The aim here is a band gap of 2.549 eV for La2MgS4 (spinel), accurate to 0.007 eV, and the setting to vary is the pressure. All runs use HSE06@PBE in GPAW 26.7.0. The crystal structures were relaxed beforehand with PBEsol. It is worth stating the constraint explicitly: the only settings available for runs are 0, 1.5, 3 and 4.5 GPa.

At 3 GPa, the starting point, the result is 2.502 eV. That is too low, and from one run we cannot tell which way to go. So we try 0 GPa as well, which gives 2.602 eV. From a linear estimate based on the last two runs, the target should lie near 1.6 GPa. The run at 1.5 GPa, as close as the settings allow, gives 2.551 eV. That lies within the tolerance of the target, so the search ends here.